We determine at what thickness of a film with (110) faces the mean nearest-neighbour distance of Li2O (antifluorite) comes to 1.965 Å within a tolerance of 0.001 Å. The calculations are carried out with SevenNet-l3i5 in SevenNet. Only the settings 4.9, 8.2, 11.5 and 14.7 Å are admissible in the runs, which means that the search proceeds over these values alone.

The search opens with a run at 8.2 Å, which gives 1.971 Å. Because the value is too high and the direction of the change is not yet known, a second calculation is carried out at 11.5 Å, giving 1.980 Å. Because the change took the value further from the target, the search turns to 4.9 Å, on the other side, which yields 1.965 Å. With this value inside the tolerance, the search is complete after three runs.

The runs described above are listed in the table below in the order in which they were carried out.

| thickness (Å) | mean nearest-neighbour distance (Å) |
|---|---|
| 8.2 | 1.971 |
| 11.5 | 1.980 |
| 4.9 | 1.965 |